Searching among crystals that contain sulfur for a crystal with a chosen volume per atom

The aim is to find which of 10 crystals that contain sulfur has a volume per atom of 27.08 Å³, within 0.20 Å³, calculating one candidate at a time with rVV10 in the unnamed code. Known values of mean atomic mass for the candidates are collected below.

```
candidate           mean atomic mass (u)
Hf4Te3Se3S2 (P3m1)                116.48
NbReMo2S8 (P-6m2)                  60.62
Sc4Te2SeS3 (Cm)                    61.02
W3MoSe2S6 (P3m1)                   83.15
Cd2SeS (Amm2)                      83.96
CrSBr (Pmmn)                       54.65
VMo3Te5S3 (Pm)                     89.41
InBiS3 (R3m)                       84.00
NbS2 (CdI2 type)                   52.34
Re3WTe4S4 (P3m1)                  115.09
```

For crystals that contain sulfur, earlier results indicate that volume per atom is mostly larger where mean atomic mass is higher. The search uses this to pick candidates. The first candidate is CrSBr, with a volume per atom of 22.51 Å³. The value lies below the target. A candidate with a higher mean atomic mass is needed. VMo3Te5S3, at 89.41 u, gives 23.32 Å³. Too low. Next is Hf4Te3Se3S2, whose mean atomic mass of 116.48 u is higher, with a result of 27.01 Å³. That matches 27.08 Å³ closely enough, so the search stops after three runs.